The question here is at which biaxial strain in the (001) plane the minimum direct gap of Ba5In4Te4S7 (Imm2) reaches 1.224 eV, within 0.020 eV, and we answer it with revPBE+D3(BJ) calculations in CP2K 2026.2. Structure relaxation was done separately with PBEsol before the calculations shown here. The settings open to us are -1, 0, +1 and +2 %, and no runs are possible in between.

At 0 %, the first calculation yields 1.341 eV. Since the value is too high and one point alone gives no direction, we try +2 % next, which yields 1.107 eV. A straight line through the last two runs reaches the target at about +1.0 %. The nearest available setting is +1 %, and it gives 1.219 eV. That is close enough to the target of 1.224 eV, and no further runs are needed.